Search among crystals that contain zinc for a target maximum atomic spin moment

Calculations with PBEsol in the unnamed plane-wave code were made, one candidate at a time, to find which of 10 crystals that contain zinc had a maximum atomic spin moment of 2.47 μB within 0.10 μB. Each candidate's mean nearest-neighbour distance, known from previous calculations, is shown in the table below.

```json
[
  {"candidate": "MnZn2S3 (I-4m2)", "mean nearest-neighbour distance (Å)": 2.32},
  {"candidate": "Mn2ZnHgSb4 (P-3m1)", "mean nearest-neighbour distance (Å)": 2.67},
  {"candidate": "ZnCuSi2O6 (Cm)", "mean nearest-neighbour distance (Å)": 1.73},
  {"candidate": "KEuZn5Pd5 (Cmm2)", "mean nearest-neighbour distance (Å)": 2.65},
  {"candidate": "Mg2ZnNiO4 (Pm)", "mean nearest-neighbour distance (Å)": 1.95},
  {"candidate": "Zn3CrAs2Cl2 (Cmm2)", "mean nearest-neighbour distance (Å)": 2.43},
  {"candidate": "Zn5CuO6 (P3m1)", "mean nearest-neighbour distance (Å)": 1.96},
  {"candidate": "La2MnZnO6 (R-3)", "mean nearest-neighbour distance (Å)": 2.01},
  {"candidate": "ZnCoPb2S4 (P4/mmm)", "mean nearest-neighbour distance (Å)": 2.36},
  {"candidate": "PrZn3Si2 (P6/mmm)", "mean nearest-neighbour distance (Å)": 2.64}
]
```

Earlier results for crystals that contain zinc showed that those with a larger mean nearest-neighbour distance mostly had a larger maximum atomic spin moment. This guided the choice of candidates. For Zn3CrAs2Cl2, the first candidate, the maximum atomic spin moment came out as 3.31 μB. Being too high, the result pointed to a smaller mean nearest-neighbour distance. MnZn2S3 (2.32 Å) was calculated next and gave 3.75 μB. With MnZn2S3, the result moved away from the target despite its mean nearest-neighbour distance. The rule of thumb did not hold here, and the search went on. Since the value exceeded the target, Zn5CuO6, with its smaller mean nearest-neighbour distance of 1.96 Å, was taken next, giving 0.24 μB. This was too low, so a crystal with a larger mean nearest-neighbour distance came next: La2MnZnO6, whose mean nearest-neighbour distance was 2.01 Å. It gave 2.49 μB. This one fell within the tolerance and was taken as the result of the search for 2.47 μB.